A search was made among 14 crystals of four elements for a formation energy of -2.6016 eV/atom, within 0.0900 eV/atom, with each candidate calculated in turn using SevenNet-0 in SevenNet. Previously calculated values of the mean nearest-neighbour distance for the candidates were as follows.

| candidate | structure | mean nearest-neighbour distance (Å) |
|---|---|---|
| TiAlBi2O6 | P4/mmm | 2.086 |
| NbSnPb2O6 | P4/mmm | 2.221 |
| NaLaSn2O6 | P4/mmm | 2.197 |
| Sc2AlGaN4 | Cm | 2.118 |
| Hf2GeSnO8 | Cm | 1.935 |
| Ca2TiBiO6 | Fm-3m | 2.162 |
| Ge3Pb3Te5S | Pmmm | 3.064 |
| Hg6Te3SeS2 | P31m | 2.684 |
| Zn2GeSnO6 | R3 | 1.974 |
| CoNi2PdSi8 | Pmm2 | 2.340 |
| ScTaNb2Mn2 | Imm2 | 2.630 |
| KYCuO3 | Imm2 | 2.091 |
| YAuH2O4 | Pm | 1.464 |
| PtRuSiGe | Pmc2_1 | 2.426 |

In earlier results for crystals of four elements, crystals whose mean nearest-neighbour distance was larger mostly also had a higher formation energy. Candidates were chosen with this in mind.

1. The first calculation, for NbSnPb2O6, yielded -1.6832 eV/atom.
2. As the value exceeded the target, the next candidate was Hf2GeSnO8, whose mean nearest-neighbour distance was smaller at 1.935 Å. The result was -2.5528 eV/atom.

With this result the search was complete, as the crystal met the target.